At which biaxial strain in the (110) plane does the mean nearest-neighbour distance of Co2NiSi6 (I4/mmm) reach 2.299 Å, give or take 0.001 Å? Calculations with PET-OMAD-S in UPET 0.3.1 can answer that. Only -0.8, 0, +0.8 and +1.6 % are available as settings for the runs.

The first run, at 0 %, gives 2.293 Å. Physics gives a clear hint here, since stretching a crystal usually moves its atoms apart. As the value so far is too low, the next step is +1.6 %, which yields 2.304 Å. The last two runs, joined by a straight line, reach the target at roughly +0.87 %. So the next run is at +0.8 %, the nearest setting available, giving 2.298 Å. That is close enough, and the search ends.